Among 8 crystals with the half-Heusler structure, which one has a band gap of 0.396 eV to within 0.020 eV? We calculate the band gap with AM05 in VASP 6.6.1, taking one candidate at a time. For each candidate, the formation energy is already known from earlier calculations, and we list it below.

| candidate | formation energy (eV/atom) |
|---|---|
| ThNiSn | -0.70 |
| PtReSb | 0.80 |
| MgAuSb | -0.43 |
| ThPtSn | -1.05 |
| MnNiSb | -0.17 |
| MgInSb | 0.10 |
| ThPdSn | -0.88 |
| TaNiSi | -0.38 |

To guide the choice, we rely on earlier results for crystals with the half-Heusler structure: in these, a higher formation energy is mostly found together with a smaller band gap.

Starting with MgAuSb, we obtain a band gap of 0.000 eV. Too low. Following the rule of thumb, we move to a lower formation energy and calculate ThPtSn (-1.05 eV/atom), which gives 0.713 eV. A linear estimate based on the last two points places the target at a formation energy of roughly -0.77 eV/atom. We therefore calculate ThNiSn, whose formation energy of -0.70 eV/atom is closest, and obtain 0.192 eV. From a straight line through the two latest results, the target should be near a formation energy of -0.84 eV/atom. The nearest candidate left is ThPdSn, at -0.88 eV/atom, with a result of 0.353 eV. The search ends here without a match. Taken together, the results so far and the rule that guided the search place the wanted crystal at a formation energy between -1.05 eV/atom and -0.88 eV/atom. However, none of the candidates still untried falls in that interval. The nearest result came from ThPdSn, with 0.353 eV.